Which of 10 crystals of space group Pm has a minimum optical phonon frequency of 103.9 cm⁻¹, within 2.0 cm⁻¹? I calculate the minimum optical phonon frequency with PBE in Quantum ESPRESSO, one candidate at a time.

Each candidate's mean atomic mass is known beforehand and appears below.

```json
[
  {"candidate": "AlGaB2N4", "mean atomic mass (u)": 21.79},
  {"candidate": "TaSbO5", "mean atomic mass (u)": 54.67},
  {"candidate": "Ga3InN4", "mean atomic mass (u)": 47.50},
  {"candidate": "Mg2ZnCdSe4", "mean atomic mass (u)": 67.79},
  {"candidate": "KNaH2S2", "mean atomic mass (u)": 21.37},
  {"candidate": "BaTiSO2", "mean atomic mass (u)": 49.85},
  {"candidate": "Al3InAs2P2", "mean atomic mass (u)": 50.94},
  {"candidate": "Al2AsP", "mean atomic mass (u)": 39.96},
  {"candidate": "MgCdPb2O4", "mean atomic mass (u)": 76.89},
  {"candidate": "AlInB2N4", "mean atomic mass (u)": 27.43}
]
```

For crystals of space group Pm, a higher mean atomic mass has mostly gone with a lower minimum optical phonon frequency in earlier results, and this guided my choice.

I start with BaTiSO2, whose minimum optical phonon frequency comes out at 94.6 cm⁻¹. Too low, so next comes Ga3InN4 with a lower mean atomic mass of 47.50 u, giving 103.0 cm⁻¹. So this crystal is the one I was looking for, found after two runs.